At which biaxial strain in the (0001) plane does TiAl (WC type) have a density of 3.67 g/cm³? A deviation of up to 0.01 g/cm³ is accepted. The search uses PBE calculations run in GPAW. Runs are possible only at the following settings: -1, 0, +1 and +2 %.

The search starts at -1 %. The result is 3.77 g/cm³.

Status: the value is too high. Known relation: stretching a crystal usually lowers its density. Next setting: +1 %. Result: 3.67 g/cm³. The target of 3.67 g/cm³ is met within the tolerance. The search stops here.